Finding the biaxial strain in the (110) plane that gives ZrHfSi2O8 (I-4m2) a chosen volume per atom

Here we search for one setting. What biaxial strain in the (110) plane brings the volume per atom of ZrHfSi2O8 (I-4m2) to 11.035 Å³? We accept any result within 0.009 Å³. The runs use VASP with PBE. The answer must come from the settings we can actually run. Those are -1, -0.5, 0, +0.5 and +1 %, and only those.

We start at -1 %. The result is 10.991 Å³. Physics tells us that stretching a crystal usually gives it more volume. The value is too low, so we step to 0 %. The result is 11.084 Å³. Fit a straight line to the last two points. The target falls at roughly -0.53 %. So we run at -0.5 %, the nearest setting. We get 11.038 Å³. This is within the tolerance, and the search ends. In total we made three runs.